**Matching a target defect formation energy within a set of nitrogen interstitials**

Among 10 nitrogen interstitials, one with a defect formation energy of 2.27 eV, within 0.10 eV, is to be found. Candidates are calculated one at a time with PBEsol in the unnamed code. Known maximum shift of a host atom of the candidates, from previous calculations:

```
candidate  crystal structure                            defect  max. shift of a host atom (Å)
Fe7Pt                  Im-3m  N interstitial, cell of 33 atoms                          0.315
In2Co3S2                R-3m  N interstitial, cell of 29 atoms                          0.544
Sc4Ir7Si6              Im-3m  N interstitial, cell of 35 atoms                          0.219
Y2Sc3N5                 R-3m  N interstitial, cell of 41 atoms                          0.627
Nb3CrS6               P6_322  N interstitial, cell of 41 atoms                          0.891
MgHf2IN3              P4/mmm  N interstitial, cell of 29 atoms                          0.464
Cu2AuSn3                C2/m  N interstitial, cell of 25 atoms                          0.394
Cu3Sn               P6_3/mmc  N interstitial, cell of 25 atoms                          0.277
Hf3Ge2                P4/mbm  N interstitial, cell of 31 atoms                          0.230
V6WN7                    R-3  N interstitial, cell of 29 atoms                          0.582
```

Earlier results for nitrogen interstitials show that those with a larger maximum shift of a host atom mostly have a higher defect formation energy. This was used to guide the choice. For the N interstitial in Sc4Ir7Si6, taken first, the defect formation energy is 0.76 eV. The value lies below the target. A larger maximum shift of a host atom is therefore sought, and the N interstitial in Cu2AuSn3, at 0.394 Å, gives 2.26 eV. This crystal matches the target, so the search is stopped. Total: two runs.